Choosing among crystals of space group C2 by their band gaps

Which of 13 crystals of space group C2 has a band gap of 1.475 eV, within 0.200 eV? The band gap is calculated with PW91 in GPAW, one candidate at a time. The geometry of each crystal was taken from a previous relaxation with PBE. For all candidates, the mean atomic mass is known in advance:

```
candidate    mean atomic mass (u)
Li2HfMoO6                    38.4
Zr3Hf5Si8                    86.9
ZnAl2P2I2                    62.2
TiSiO4                       23.3
Sb2AsPO10                    36.4
Al3BiAs2O12                  35.1
CsCrP2Te7                   103.6
Si2SnS6                      40.8
HfTiSi2Ge2                   71.3
Si2GeO6                      25.0
HfTiSi3Ge                    63.9
NaLiTaNbO6                   40.0
ScGaN2                       35.7
```

The choice is guided by earlier results for crystals of space group C2, in which a higher mean atomic mass mostly comes with a smaller band gap. Our first choice is Li2HfMoO6, and its band gap is 2.602 eV. The value exceeds the target, which points to a crystal with a higher mean atomic mass. ZnAl2P2I2 has 62.2 u, and its calculation gives 1.112 eV. This is too low, so the next candidate should have a lower mean atomic mass: Si2SnS6, with 40.8 u. It gives 1.401 eV. Since this result lies within the tolerance, this crystal is the one sought.